Using PBE0@PBE in GPAW 26.7.0, candidates from 11 films with (11-20) faces are calculated in turn to find an ionisation energy of 8.4 eV, within 0.1 eV. The crystal structures had been relaxed with PBEsol before these calculations.

Band gap of each candidate, from earlier calculations:

| candidate | crystal structure | film | band gap (eV) |
|---|---|---|---|
| CsK3Na2Br6(11-20) | – | 7 Å, Na at the surface | 5.7 |
| Ga2AsP(11-20) | R3m | 7.8 Å | 2.4 |
| GeTe(11-20) | – | 10 Å, Ge at the surface | 1.5 |
| Al2AsP(11-20) | R3m | 5.9 Å | 1.6 |
| LiTaO3(11-20) | R3c | 10.3 Å | 6.1 |
| Be2CdHgS4(11-20) | P3m1 | 3.7 Å | 4.1 |
| AlTlAsP(11-20) | P3m1 | 6.2 Å | 2.0 |
| GaAlN2(11-20) | R3m | 9.4 Å | 4.0 |
| AlAs(11-20) | wurtzite | 6.0 Å | 2.3 |
| AlGa2AsP2(11-20) | P3m1 | 7.8 Å | 2.5 |
| RbKCl2(11-20) | R-3m | 9.0 Å | 6.3 |

Among films with (11-20) faces, a larger band gap has mostly gone with a higher ionisation energy in earlier results, so that guides which candidate to try.

The search begins with AlAs(11-20), whose ionisation energy is 6.2 eV. To raise the result, the next crystal has a larger band gap: LiTaO3(11-20), at 6.1 eV. Its calculation gives 8.4 eV. Close enough to 8.4 eV, so this crystal is the one looked for.